**Tuning the lattice parameter a of MgSn5O6 (Pm) by pressure**

This search concerns MgSn5O6 (Pm): which pressure gives a lattice parameter a of 5.550 Å, within 0.010 Å? Each run is an r2SCAN+D3(BJ) calculation in VASP. The settings available for the runs are 0, 2.5, 5 and 7.5 GPa, and no others.

The first run, at 7.5 GPa, gives 5.486 Å. Our value is too low, and pressure usually shortens the lattice parameters. The search therefore moves to 5 GPa, where we get 5.551 Å. The result matches the target within the tolerance, so we stop here.